# Determination of the pressure required for a given minimum direct gap of Ta2MoO8 (Cmm2)

For Ta2MoO8 (Cmm2), the pressure is sought at which the minimum direct gap equals 1.987 eV within a tolerance of 0.009 eV. The calculations use r2SCAN in GPAW. At settings other than 0, 5, 10 and 15 GPa, no runs could be done.

The first run, at 0 GPa, gives 1.857 eV. Since the search began at an end of the range and the result there is too low, only one side of the range is left to examine. The calculation at 10 GPa gives 1.981 eV. The result therefore agrees with the target of 1.987 eV within the tolerance, and no further run is needed.